This section looks for the biaxial strain in the (010) plane at which the volume per atom of Bi3SbTe4Se2 (Pm) is 32.9 Å³, within 0.1 Å³. All runs use rev-vdW-DF2 in VASP. Calculations can be carried out only at the following settings: -2, -1, 0, +1 and +2 %.

The first run, at 0 %, gives 32.4 Å³. Physically, stretching a crystal usually gives it more volume. The value so far being too low, the next run uses +2 % and produces 33.4 Å³. From a linear estimate through the last two runs, the target lies near +1.0 %. The run at +1 %, the closest available, gives 32.9 Å³. Here the result falls within the tolerance, which concludes the search.